The question to be answered is which of 11 crystals of space group P2_1/m has a density of 5.522 g/cm³, within 0.100 g/cm³. The density is calculated for one candidate at a time with LDA in CP2K 2026.2.

The mean atomic mass of each candidate is already known and is listed below.

```json
[
  {"candidate": "SnP2", "mean atomic mass (u)": 60.2},
  {"candidate": "SbAsTe2Se", "mean atomic mass (u)": 106.2},
  {"candidate": "In4O3", "mean atomic mass (u)": 72.5},
  {"candidate": "BiP2", "mean atomic mass (u)": 90.3},
  {"candidate": "Ge2SnN4", "mean atomic mass (u)": 45.7},
  {"candidate": "Ca3SO6", "mean atomic mass (u)": 24.8},
  {"candidate": "MoSe2", "mean atomic mass (u)": 84.6},
  {"candidate": "Al2Ni", "mean atomic mass (u)": 37.6},
  {"candidate": "SiSn2N4", "mean atomic mass (u)": 45.9},
  {"candidate": "Ge3P2N2", "mean atomic mass (u)": 44.0},
  {"candidate": "Mo2Te3Se", "mean atomic mass (u)": 108.9}
]
```

For crystals of space group P2_1/m, earlier results indicate that the density is mostly higher where the mean atomic mass is higher. This trend is used in choosing the next candidate.

The first candidate chosen is In4O3. Its density is calculated as 7.362 g/cm³. The value lies above the target. A candidate with a lower mean atomic mass is therefore needed, and Al2Ni, with 37.6 u, is calculated, giving 4.901 g/cm³. If the last two results are joined by a straight line, the target corresponds to a mean atomic mass of roughly 46.4 u. Among those not yet calculated, SiSn2N4 (45.9 u) is nearest, and the result is 5.503 g/cm³. Since the target of 5.522 g/cm³ is met within the tolerance, this crystal is taken as the answer.